The aim of this part of the work was to locate the strain along [0001] under uniaxial stress for which the maximum zone-centre phonon frequency without LO shift of TeO3 (R-3c) equals 868.5 cm⁻¹ within a tolerance of 2.0 cm⁻¹. The calculations were carried out with r2SCAN in VASP 6.6.1. Since runs are possible only at -1.5, 0, +1.5 and +3 %, the answer is restricted to these values.

Starting at 0 %, we obtain 859.8 cm⁻¹. With the value below the target and only one run available, we probed the dependence with a calculation at +1.5 %, which gives 849.4 cm⁻¹.

A straight line through the last two results reaches the target at about -1.3 %. The nearest available setting is -1.5 %, which gives 869.0 cm⁻¹. This value lies within the tolerance, so the search was complete after three runs.